The aim was to find, among 10 molybdenum vacancies, a crystal whose defect formation energy is 5.711 eV to within 0.090 eV. Each candidate was calculated separately using PBE+D3(BJ) in VASP.

From earlier calculations, the outward shift of the neighbours is already available for all candidates:

\begin{tabular}{lrrr}
\hline
candidate & crystal structure & defect & mean outward shift of neighbours (Å) \\
\hline
W2Mo2Se7S & P3m1 & Mo vacancy (next to 3 S and 3 Se), cell of 35 atoms & 0.024 \\
MoS2 & P6\_3/mmc & Mo vacancy, +2.4\% biaxial strain in the (0001) plane, cell of 23 atoms & 0.022 \\
Mo2TeS3 & P3m1 & Mo vacancy (next to 3 S and 3 Te), cell of 23 atoms & -0.067 \\
Mo2SeS3 & P3m1 & Mo vacancy (next to 3 S and 3 Se), cell of 23 atoms & -0.054 \\
NbMo2SnS8 & P-6m2 & Mo vacancy, cell of 35 atoms & 0.187 \\
WMo3Se8 & P-6m2 & Mo vacancy (site 2 of 2), cell of 35 atoms & -0.029 \\
TaWMo2Se8 & Pmm2 & Mo vacancy (site 1 of 2), cell of 23 atoms & 0.021 \\
TiMoSe4 & P-6m2 & Mo vacancy, cell of 23 atoms & -0.022 \\
NbMoSe4 & P-6m2 & Mo vacancy, cell of 23 atoms & -0.067 \\
VWMo2Se8 & P-6m2 & Mo vacancy, cell of 35 atoms & -0.032 \\
\hline
\end{tabular}

Among molybdenum vacancies, a larger outward shift of the neighbours has generally gone together with a higher defect formation energy in earlier results. The selection here is guided accordingly. For the first candidate, the Mo vacancy in VWMo2Se8, the defect formation energy comes out as 5.463 eV. The value is too low. Moving to a larger outward shift of the neighbours, the next candidate was the Mo vacancy in WMo3Se8, with −0.029 Å, and it gave 5.419 eV. This result for the Mo vacancy in WMo3Se8 runs against the expected trend, so the outward shift of the neighbours cannot be relied on entirely. Since the result is below the target, I chose a crystal with a larger outward shift of the neighbours, namely the Mo vacancy in TaWMo2Se8 (0.021 Å), which gave 4.038 eV. The result for the Mo vacancy in TaWMo2Se8 moved away from the target, against the rule of thumb, so the outward shift of the neighbours is evidently not all that counts. Since the result is below the target, I chose a crystal with a larger outward shift of the neighbours, namely the Mo vacancy in NbMo2SnS8 (0.187 Å), which gave 6.220 eV. That is too high, so the next candidate should have a smaller outward shift of the neighbours: the Mo vacancy in W2Mo2Se7S, at 0.024 Å. It gave 5.707 eV. This crystal is therefore the one that was sought.